The question is at what pressure the density of PtMo3 (Pm-3n) reaches 13.7 g/cm³, to within 0.1 g/cm³. It is answered by calculations with r2SCAN in VASP. Only 0, 5, 10 and 20 GPa are on offer as run settings.

We begin at 0 GPa, which gives 12.9 g/cm³.

Current result too low. Physically, pressure raises the density. That points towards 5 GPa, which returns 13.1 g/cm³.

On a straight line through the last two results, the target would lie at about 20.0 GPa. The nearest setting to hand is 20 GPa. It gives 13.7 g/cm³.

Inside the tolerance, so no further runs are needed. Three runs in all.